# Reaching a target minimum direct gap in AlBN2 (P-3m1) by varying the pressure

The question: at which pressure does the minimum direct gap of AlBN2 (P-3m1) reach 1.896 eV, within 0.030 eV? Calculations with PBE+D3(BJ) in Quantum ESPRESSO answer it. Only the settings 0, 0.5, 1 and 2 GPa are open to us.

At 0 GPa, the first run yields 2.143 eV. The first run used an extreme setting. Its value is too high. Only settings on one side remain. The next run uses 1 GPa. It gives 1.982 eV. The last two runs define a straight line. That line hits the target at roughly 1.53 GPa. The run at 2 GPa, the nearest setting, gives 1.846 eV. The target of 1.896 eV is bracketed by 1 GPa and 2 GPa. There is no setting between these two. Neither result is within the tolerance. We report 2 GPa as closest, with 1.846 eV. A straight line between the two results hits the target at roughly 1.63 GPa.